Calculations with the unnamed plane-wave code at the PBEsol level are employed to determine the pressure at which the minimum direct gap of SrTiO3 (I4/mcm) equals 2.14 eV within 0.01 eV. It should be kept in mind that the available settings are limited to -2, -1, 0, 0.7, 1.5, 3, 5, 7.5 and 10 GPa.

A calculation at 0 GPa provides the starting value of 1.98 eV.

This value is too low, and since a single run cannot show which direction to take, a second run is made at 5 GPa, giving 2.06 eV.

On a linear estimate the target lies at about 10.00 GPa, and at 10 GPa, the nearest setting available, one obtains 2.14 eV.

This lies within the tolerance, and the search ended there.